The target is an effective hole mass of 0.43 mₑ, with a tolerance of 0.03 mₑ, and the candidates are 11 crystals of space group Cm. Their effective hole mass is calculated one by one with PBE in VASP 6.6.1. Earlier calculations provide the minimum direct gap of each candidate, and the table below summarises them.

| candidate | minimum direct gap (eV) |
|---|---|
| Ga3In2P5 | 0.942 |
| Ga7InAs3P5 | 0.767 |
| Zn2Cd3HgTe6 | 0.302 |
| TaNbS5 | 0.828 |
| CuAg2TeS3I | 0.735 |
| Ca2Mg4Bi3Sb | 0.691 |
| Tl3AsSe2S | 0.939 |
| Zn5Se2S3 | 1.544 |
| HfPbO3 | 1.839 |
| MgZn3S4 | 2.256 |
| Al3In4BN8 | 0.709 |

Among crystals of space group Cm, earlier results show that those with a larger minimum direct gap mostly also have a larger effective hole mass. This trend guided the choice of candidates.

As a starting point, CuAg2TeS3I is calculated, giving an effective hole mass of 0.82 mₑ. The value exceeds the target, and the search therefore moves to a smaller minimum direct gap. For Zn2Cd3HgTe6, with a minimum direct gap of 0.302 eV, the result is 0.10 mₑ. The last two results define a straight line that reaches the target at a minimum direct gap of about 0.500 eV. Of the candidates not yet calculated, Ca2Mg4Bi3Sb (0.691 eV) is closest, and its result is 0.13 mₑ. The value falls short of the target, and the search therefore moves to a larger minimum direct gap. For Al3In4BN8, with a minimum direct gap of 0.709 eV, the result is 0.44 mₑ. This crystal is therefore the one that was sought, found after four runs.